Using the chgnet package with CHGNet 0.3.0, we search for the strain along [0001] under uniaxial stress that gives CdTe (wurtzite) a transverse strain of 0.34 %, accepting any result within 0.04 % of this value. Within the present set of calculations, the setting can take only the values -1, -0.5, +0.5 and +1 %, and values in between are not accessible.

At +1 %, the starting point of the search, the result is −0.42 %. As the current result is too low and a crystal that is stretched in one direction usually shrinks across it, the search continues on the side this indicates, with +0.5 %. That run gives −0.21 %. The linear estimate from the last two runs places the target at roughly −0.81 %, so the next run is made at −1 %, the nearest setting available. It gives 0.44 %. Because the runs at −1 % and +0.5 % fall on either side of the target, the next calculation is placed at −0.5 %, between them, and yields 0.22 %. The target of 0.34 % is bracketed by the results for −1 % and −0.5 %, two neighbouring settings, but both remain outside the tolerance. Of the two, −1 % comes closest with 0.44 %. Linear interpolation suggests that the target would be met at about −0.77 %.